## Which biaxial strain in the (001) plane gives the wanted volume per atom for YNbO4 (P2_1/c)

The task is to find the biaxial strain in the (001) plane at which the volume per atom of YNbO4 (P2_1/c) reaches 13.488 Å³, within 0.030 Å³. Calculations with r2SCAN in VASP answer it. The search is limited to -1.2, 0, +1.2 and +2.4 %. Runs cannot be made at any other setting.

The opening run uses 0 %. It yields 13.115 Å³. The value so far is too low. It is known that stretching a crystal usually gives it more volume. The next setting is therefore +2.4 %. It gives 13.494 Å³. This is within the tolerance. The search ends. Between the runs, interpolation places exactly 13.488 Å³ at roughly +2.36 %.